**Tuning the mean nearest-neighbour distance of Al3Sb2As (Imm2) by biaxial strain in the (001) plane**

For Al3Sb2As (Imm2), the mean nearest-neighbour distance should reach 2.522 Å, give or take 0.001 Å. The setting varied is the biaxial strain in the (001) plane, and each run uses LDA in VASP. Runs are available only at the following settings: 0, +0.8, +1.6 and +2.4 %.

The first calculation is done at 0 % and comes out at 2.520 Å. So far the result is too low. It is known that stretching a crystal usually moves its atoms apart, which points the search toward +1.6 %. That run gives 2.532 Å.

The target lies between the results at 0 % and +1.6 %, so the next run is at +0.8 %, between the two. It gives 2.526 Å. The search ends without a match. Settings 0 % and +0.8 % are neighbours, and the target of 2.522 Å falls between their results, yet both miss the tolerance. The nearer one is 0 %, which gives 2.520 Å. Drawing a straight line between the two results puts 2.522 Å at roughly +0.27 %.